This search looks for the strain along [0001] under uniaxial stress that gives GaAlAs2 (R3m) a mean nearest-neighbour distance of 2.464 Å, allowing 0.001 Å. All runs are done in GPAW 26.7.0 with PBEsol. Runs are possible only at the following settings: -1.5, -0.75, 0, +0.75 and +1.5 %.

The search starts at 0 %, which gives 2.461 Å. With the result too low, the search turns to the side indicated by physics: stretching a crystal usually moves its atoms apart. Accordingly, +1.5 % is run next and returns 2.466 Å. The last two runs define a straight line that meets the target at about +0.90 %. At +0.75 %, the nearest setting available, the result is 2.464 Å. The value is within the tolerance. The search ends.

All runs are collected in the following table in chronological order.

| strain (%) | mean nearest-neighbour distance (Å) |
|---|---|
| 0 | 2.461 |
| 1.5 | 2.466 |
| 0.75 | 2.464 |